**Finding the biaxial strain in the (0001) plane that gives CdGeN2 (P3m1) the wanted mean nearest-neighbour distance**

This search concerns CdGeN2 (P3m1). We want the biaxial strain in the (0001) plane at which its mean nearest-neighbour distance is 1.960 Å, within 0.001 Å. All runs use PBE in Quantum ESPRESSO. You can run the calculation at 0, +1, +2 and +3 %, but at no other setting.

Run 1 is at 0 %. We get 1.946 Å. The current value is too low. Because stretching a crystal usually moves its atoms apart, the next setting is +1 %. This run gives 1.952 Å.

A linear estimate from the last two runs gives about +2.3 %. The nearest setting available is +2 %. There we get 1.959 Å. That meets the target of 1.960 Å. No more runs are needed.

The next table shows every run described above, in order.

```
strain (%)  mean nearest-neighbour distance (Å)
0                                         1.946
1                                         1.952
2                                         1.959
```